### Search over biaxial strain in the (0001) plane for a chosen density of CaZnCdSb2 (P3m1)

Question: at which biaxial strain in the (0001) plane does the density of CaZnCdSb2 (P3m1) reach 5.561 g/cm³, within 0.010 g/cm³? Answered with PBEsol calculations in CP2K. Calculations can be done at -2, -1, 0, +1 and +2 % only.

At 0 % the calculation gives 5.633 g/cm³. So far the result is too high. Because stretching a crystal usually lowers its density, the search moves to +1 %. The result there is 5.567 g/cm³. +1 % gives 5.567 g/cm³, within tolerance. Search done after two runs.